The aim is to find the strain along [001] under uniaxial stress at which the volume per atom of Ag12Sn3Sb (Pmm2) equals 18.30 Å³ to within 0.01 Å³. I use PBEsol calculations carried out with VASP. Only the settings -0.8, 0, +0.8 and +1.6 % could be computed, so the answer has to be chosen from among them.

My first run, at 0 %, gives 18.26 Å³. At this point my result was too low. It is known that stretching a crystal usually gives it more volume, so the next setting I chose was +1.6 %, and it yielded 18.33 Å³. From a linear estimate based on the last two runs, I expect the target near +0.91 %. I run the closest available setting, +0.8 %, and obtain 18.30 Å³. This is close enough to 18.30 Å³ to meet the tolerance, and I stopped there.